# Adjusting share of B replaced by Al to reach a chosen mean nearest-neighbour distance in BN (zinc blende)

Which share of B replaced by Al brings the mean nearest-neighbour distance of BN (zinc blende) to 1.6444 Å, within 0.0200 Å? Calculations with PET-MAD-S 1.6, done in UPET 0.3.1, settle this. Calculations can be done at 0, 25, 50, 75 and 100 % and at no other setting.

First run at 100 %. Result: 1.8925 Å. The first run used a setting at one end of the range. Its value was too high. Only settings on one side remain. The next run uses 50 %. It gives 1.6923 Å. Not far enough yet. Going further, to 25 %, gives 1.6379 Å. This is within the tolerance. The search ends. An interpolation between runs gives about 28.0 % for exactly 1.6444 Å.